To find a crystal among 13 crystals that contain scandium with a Young's modulus of 241.73 GPa, within 9.00 GPa, the candidates were calculated one by one with PET-OMAD-S, using UPET.

Before the search, the volume per atom of every candidate was available from earlier work, and these values were tabulated as follows.

<table>
<tr><th>candidate</th><th>structure</th><th>volume per atom (Å³)</th></tr>
<tr><td>Sc2Al3Ga2N7</td><td>Cm</td><td>9.52</td></tr>
<tr><td>ScInCu2</td><td>Heusler</td><td>15.75</td></tr>
<tr><td>ScNbSiGeTe8</td><td>Cm</td><td>27.24</td></tr>
<tr><td>Sc4AgRh3</td><td>Im-3m</td><td>16.80</td></tr>
<tr><td>YScSi2O7</td><td>C2</td><td>12.11</td></tr>
<tr><td>Sc2InN3</td><td>P-3m1</td><td>11.61</td></tr>
<tr><td>Sc2AlIn5</td><td>I4/mmm</td><td>21.09</td></tr>
<tr><td>ScCo2Si2</td><td>I4/mmm</td><td>13.23</td></tr>
<tr><td>ScNbGe4</td><td>F222</td><td>16.63</td></tr>
<tr><td>Li4Sc2TaNbS8</td><td>C2/m</td><td>16.34</td></tr>
<tr><td>LaScP2</td><td>P4/mmm</td><td>23.03</td></tr>
<tr><td>YScN2</td><td>C2</td><td>12.75</td></tr>
<tr><td>Sc3GaIn3N7</td><td>R3m</td><td>11.51</td></tr>
</table>

Among crystals that contain scandium, earlier results had shown that a larger volume per atom was mostly accompanied by a lower Young's modulus. I used this to choose the next candidate.

Starting with YScN2, the Young's modulus was found to be 316.16 GPa. Since the result was too high, the next candidate was chosen with a larger volume per atom. This was ScNbGe4 (16.63 Å³), which gave 186.62 GPa. The last two results, joined by a straight line, pointed to a volume per atom of about 14.98 Å³. The nearest remaining candidate, ScInCu2 with 15.75 Å³, gave 120.59 GPa. The calculation for ScInCu2 did not follow the rule of thumb and led away from the target, so the volume per atom was not the only factor. Further candidates were then tried. Since the result was too low, the next candidate was chosen with a smaller volume per atom. This was ScCo2Si2 (13.23 Å³), which gave 237.44 GPa. With this result the crystal being looked for had been found, after four runs.